### Tuning the maximum atomic spin moment of Fe2CoNi (Heusler) by pressure

To establish the pressure that gives Fe2CoNi (Heusler) a maximum atomic spin moment of 2.665 μB, within 0.005 μB, a series of PBEsol calculations is run in GPAW. Calculations are available only at 0, 3, 6 and 12 GPa.

The search begins at 0 GPa, where the result is 2.693 μB. A value that is too high at the very edge of the range leaves only one direction open. Accordingly, 6 GPa is tried next, with a result of 2.643 μB. On a linear estimate from the last two points, the target would be met at about 3.4 GPa. A run at 3 GPa, the nearest setting available, gives 2.667 μB. This is within the tolerance of the target, and the search ends here.